## Finding the biaxial strain in the (111) plane that gives HgPt3 (Cu3Au type) a chosen minimum optical phonon frequency

We want the minimum optical phonon frequency of HgPt3 (Cu3Au type) at 102.13 cm⁻¹, within 0.60 cm⁻¹. Calculations with LDA in SIESTA 5.4.2 tell us which biaxial strain in the (111) plane achieves this. We restrict the search to -0.8, 0, +0.8 and +1.6 %, since these are the only settings at which a run is possible.

We start with 0 % and obtain 106.73 cm⁻¹. The value lies above the target. A single run gives no direction, so we add a second run at +1.6 %, which gives 97.00 cm⁻¹.

The last two runs, joined by a straight line, put the target at about +0.76 %. We take +0.8 % as the nearest setting and find 102.55 cm⁻¹. This is within the tolerance, so the search stops here.